At which biaxial strain in the (0001) plane does the in-plane stress of GeSn (R3m) come to 1.60 GPa, within 0.20 GPa? We answer this with GFN1-xTB runs in tblite. The setup allows runs at -1.6, -0.8, +0.8 and +1.6 % and at no other settings.

At +0.8 % the calculation returns 0.77 GPa. We know that more stretching needs more tensile stress. With the value too low, the next setting is +1.6 %, and it returns 1.52 GPa. This meets the target of 1.60 GPa, so no further runs are needed.